GaAs (wurtzite): finding the right biaxial strain in the (0001) plane for a target strain normal to the plane

Here's the question. At what biaxial strain in the (0001) plane does the strain normal to the plane of GaAs (wurtzite) reach −0.52 %, within 0.10 %? We answer it with Tersoff calculations in LAMMPS 22 Jul 2025. Runs are possible at -1.5, -0.75, +0.75 and +1.5 %. That's the full list.

The first run is at −0.75 %, and it gives 0.57 %.

So far the value is too high. We know that a crystal that is stretched in a plane usually gets thinner across it. So the next setting is +0.75 %. It gives −0.56 %.

That is within the tolerance. We stop here.

If we interpolate between the runs, we'd hit exactly −0.52 % at about +0.697 %.